## Finding the share of Zn replaced by Mg that gives Zn2HgSe3 (Imm2) a target lattice parameter b

At what share of Zn replaced by Mg does Zn2HgSe3 (Imm2) reach a lattice parameter b of 12.667 Å, to within 0.020 Å? To find out, we run MACE-MPA-0 calculations in MACE at several settings. Only the following settings are available for runs: 0, 25, 50, 75 and 100 %.

Running at 50 % first, we obtain 12.719 Å. That is too high, and one run does not tell us which way to go, so we try 75 % next. It gives 12.816 Å. A linear estimate from the last two runs suggests 37 %. The nearest setting on offer is 25 %, and it gives 12.632 Å. This search finishes without a setting inside the tolerance. The target of 12.667 Å sits between the results of the neighbouring settings 25 % and 50 %. The better of the two is 25 %, giving 12.632 Å, and a straight line between them meets the target at roughly 35 %.